How the thickness of a film with (11-20) faces can be chosen to give ScAlN2 (P3m1) a set surface energy

For ScAlN2 (P3m1), we look for the thickness of a film with (11-20) faces that brings the surface energy to 1.597 J/m², allowing a deviation of 0.008 J/m², and we do so by running PET-MAD-S 1.6 calculations in UPET 0.3.1. The only settings at which we can run the calculation are 5, 6.7, 8.3 and 10 Å.

The first run, at 10 Å, gives 1.565 J/m². A value that is too low at an end of the range tells us which way to go, since settings exist on one side only. The next step is 8.3 Å, and this run gives 1.598 J/m². At 8.3 Å we have 1.598 J/m², close enough to 1.597 J/m², and the search is complete after two runs.